### Finding a crystal with a target maximum zone-centre phonon frequency without LO shift among crystals that contain sulfur

We look for a crystal among 11 crystals that contain sulfur with a maximum zone-centre phonon frequency without LO shift of 360.28 cm⁻¹, to within 30.00 cm⁻¹. Each candidate is calculated separately, using PBEsol in Quantum ESPRESSO.

The table below lists the mean nearest-neighbour distance of every candidate, as known from earlier calculations.

```
candidate,mean nearest-neighbour distance (Å)
Ga2CdS4 (spinel),2.462
SiS2 (rutile),2.236
HgS (zinc blende),2.543
CdSnS2 (R3m),2.573
BaTiSO2 (Pmm2),2.165
CdHgTeS (P3m1),2.605
ZnSO4 (I-4),1.563
CuBS2 (I-42d),2.013
Zn3SeS2 (P6_3mc),2.337
Li2AuAsS4 (P-42m),2.294
LiHS (Ama2),1.729
```

The search is guided by a trend seen in earlier results for crystals that contain sulfur. Those with a larger mean nearest-neighbour distance mostly have a lower maximum zone-centre phonon frequency without LO shift. The search begins with LiHS, whose maximum zone-centre phonon frequency without LO shift is 2533.55 cm⁻¹. The target lies below this result, so the search continues with CdHgTeS, which has a larger mean nearest-neighbour distance of 2.605 Å. It yields 255.74 cm⁻¹. Drawing a straight line through the last two results, we expect the target near a mean nearest-neighbour distance of 2.565 Å. The closest remaining candidate is CdSnS2 at 2.573 Å, which gives 278.88 cm⁻¹. Too low, so we choose a smaller mean nearest-neighbour distance. The next candidate is HgS (2.543 Å), which gives 170.17 cm⁻¹. The result for HgS does not follow the rule of thumb and moves away from the target. We keep in mind that the mean nearest-neighbour distance is not the only factor and go on. Since the value is too low, we pick Zn3SeS2, whose mean nearest-neighbour distance is smaller at 2.337 Å. The calculation gives 337.06 cm⁻¹. Since this matches 360.28 cm⁻¹ within the tolerance, the search ends with this crystal.